Finding a crystal with a chosen Young's modulus among crystals that contain cadmium

Which of these 12 crystals that contain cadmium has a Young's modulus of 72.33 GPa, within 4.00 GPa? We calculate the Young's modulus with PBEsol in the unnamed plane-wave code, one candidate at a time. The table below lists the mean nearest-neighbour distance of each candidate, taken from earlier calculations.

\begin{tabular}{lrr}
\hline
candidate & structure & mean nearest-neighbour distance (Å) \\
\hline
ZnCdO2 & R-3m & 2.2002 \\
Mg2ZnCdSe4 & P3m1 & 2.5301 \\
HgCdSe2 & Cm & 2.6409 \\
Mg2Zn2CdSe5 & Imm2 & 2.5146 \\
ZnCd5Se3S3 & P3m1 & 2.5126 \\
Cd2Ag3BiO6 & C2/m & 2.0958 \\
Cd2AsH & P4/mmm & 2.3533 \\
Zn2CdS3 & P6\_3mc & 2.3497 \\
Be2Cd2Te3Se & C2 & 2.4223 \\
Zn3CdAs8 & C222 & 2.4818 \\
Mg3CdSiSnO8 & R3m & 1.8900 \\
Zn4CdTeSe4 & R3m & 2.4823 \\
\hline
\end{tabular}

Earlier results for crystals that contain cadmium suggest a trend: a larger mean nearest-neighbour distance usually comes with a lower Young's modulus. The choice of candidates follows this trend.

The search starts at Mg3CdSiSnO8, and the Young's modulus we obtain is 165.65 GPa. The result is above the target, so the next candidate should have a larger mean nearest-neighbour distance. We take Be2Cd2Te3Se, whose mean nearest-neighbour distance is 2.4223 Å, and get 64.70 GPa. The linear estimate gives a mean nearest-neighbour distance of about 2.3821 Å. The nearest candidate left is Cd2AsH, whose mean nearest-neighbour distance is 2.3533 Å, and its result is 37.18 GPa. With Cd2AsH, the result moved away from the target although the mean nearest-neighbour distance pointed the other way. We take this into account and go on. To bring the result up, we pick a crystal with a smaller mean nearest-neighbour distance, namely ZnCdO2 at 2.2002 Å. The calculation gives 138.10 GPa. Fitting a straight line through the last two points, we aim for a mean nearest-neighbour distance of about 2.3000 Å. That leads us to Zn2CdS3 (2.3497 Å), which gives 70.10 GPa. This crystal meets the target of 72.33 GPa within the tolerance, so it is the one we were looking for. The search took five runs.